Calculations with r2SCAN in VASP determine at which biaxial strain in the (100) plane the density of WMoN2 (Pmc2_1) reaches 12.80 g/cm³, to within 0.05 g/cm³. Calculations are available only at -3, -1.5, 0, +1.5 and +3 %.

Run one, at +1.5 %: 12.29 g/cm³.

The value so far is too low. Since stretching a crystal usually lowers its density, the next run uses 0 %, which gives 12.56 g/cm³.

A straight line through the two latest results meets the target near -1.3 %, so the next run uses -1.5 % and gives 12.81 g/cm³.

This matches the target within the tolerance. The search ends here, after three runs.